Which of 8 films that contain magnesium reaches an electron affinity of 2.32 eV within 0.06 eV? We answer this by calculating each candidate in turn with LAK in VASP 6.6.1. The structures come from a prior relaxation with PBEsol.

From earlier calculations, the band gap of each candidate is known:

```json
[
  {"candidate": "MgGe3SnO8(100)", "crystal structure": "–", "film": "10 Å, Sn at the surface", "band gap (eV)": 4.0},
  {"candidate": "MgO(11-20)", "crystal structure": "P6_3/mmc", "film": "10.5 Å", "band gap (eV)": 3.6},
  {"candidate": "MgZnGe3O8(100)", "crystal structure": "–", "film": "10 Å, Zn at the surface", "band gap (eV)": 3.9},
  {"candidate": "Mg2Ge3O8(100)", "crystal structure": "–", "film": "10 Å, Mg at the surface", "band gap (eV)": 4.0},
  {"candidate": "MgV2O6(110)", "crystal structure": "C2/m", "film": "9.8 Å", "band gap (eV)": 2.8},
  {"candidate": "MgTe(10-10)", "crystal structure": "wurtzite", "film": "4.0 Å", "band gap (eV)": 3.4},
  {"candidate": "MgCdSeS(11-20)", "crystal structure": "R3m", "film": "8.3 Å", "band gap (eV)": 2.9},
  {"candidate": "MgZnNF(11-20)", "crystal structure": "P-6m2", "film": "7.0 Å", "band gap (eV)": 1.7}
]
```

Among films that contain magnesium, a larger band gap mostly goes with a smaller electron affinity, according to earlier results. The search uses this to pick the next candidate.

Our first calculation, on MgV2O6(110), returns 4.97 eV. Too high. The next candidate, MgGe3SnO8(100), has a larger band gap (4.0 eV) and yields 2.35 eV. With this result the search finds its crystal and stops after two runs.